Among 14 crystals of space group P2_1/m, one with a mean nearest-neighbour distance of 1.608 Å, within 0.040 Å, is sought. Calculations use MACE-MPA-0 in MACE, one candidate per run. Each candidate's mean atomic mass is known in advance:

```
candidate,mean atomic mass (u)
Sn3Te2,122
CuAg2Sn,99
Nb2NiPtSi2,83
CoNiB2,35
ZrHfSe4,98
Si2GeN4,26
ZrHfPtP,124
Na2ScPCO7,20
Ti2Ni2SiGe,52
TaNbO5,51
Hf2CoP,112
ZrHfPdP,102
MnCoB2,34
Zr2NiPt,109
```

For crystals of space group P2_1/m, earlier results link a higher mean atomic mass to a larger mean nearest-neighbour distance in most cases. This trend guides which candidate comes next.

Starting with CoNiB2, the calculated mean nearest-neighbour distance is 1.955 Å. The result is above target. Next is Na2ScPCO7, with a lower mean atomic mass of 20 u, giving 1.628 Å. That meets the target within the tolerance. This crystal is the one sought, and the search ends here.